The task is to find, among 12 films that contain nickel, one with a work function of 4.517 eV to within 0.030 eV. I run PBEsol in VASP 6.6.1 for one candidate after another.

Earlier calculations provide the mean nearest-neighbour distance for all candidates, as follows.

```
candidate        crystal structure                    film  mean nearest-neighbour distance (Å)
CoNiCu2(100)                 I-4m2                   5.3 Å                               2.4353
Co4Ni(100)                    C2/m                  10.6 Å                               2.3916
ZrNi(010)                     Cmcm                  19.7 Å                               2.6110
VNi2(100)                     Immm                   5.0 Å                               2.3956
NiPtSi2(110)                     –  9 Å, Ni at the surface                               2.3434
CoNiB2(010)                   Amm2                   5.8 Å                               1.9029
Fe4Ni(100)                    C2/m                   5.7 Å                               2.3608
MgNi(110)                CsCl type                  10.6 Å                               2.5585
CoNi2Si6(100)                 Immm                   3.8 Å                               2.2872
FeNi(110)                   P4/mmm                   7.0 Å                               2.4293
Al4NiHg(11-20)                R-3m                   6.2 Å                               2.4428
Zr2ZnAl2Ni(010)               C2/m                   7.6 Å                               2.5368
```

Earlier results for films that contain nickel show that those with a larger mean nearest-neighbour distance mostly have a smaller value of work function. I use this to choose the next candidate. I start with CoNiB2(010), which gives 5.020 eV. The result is above the target. Next is CoNi2Si6(100), with a larger mean nearest-neighbour distance of 2.2872 Å, which gives 4.624 eV. The straight line through the last two results crosses the target at a mean nearest-neighbour distance near 2.3910 Å. The nearest candidate still open is Co4Ni(100), with 2.3916 Å, and its result is 4.635 eV. The result for Co4Ni(100) moved away from the target, against the rule of thumb, so the mean nearest-neighbour distance is not all that counts. I continue the search. Since we are above the target, we choose a crystal with a larger mean nearest-neighbour distance. Al4NiHg(11-20), at 2.4428 Å, gives 4.526 eV. That matches the target of 4.517 eV within the tolerance, and I stop after four runs.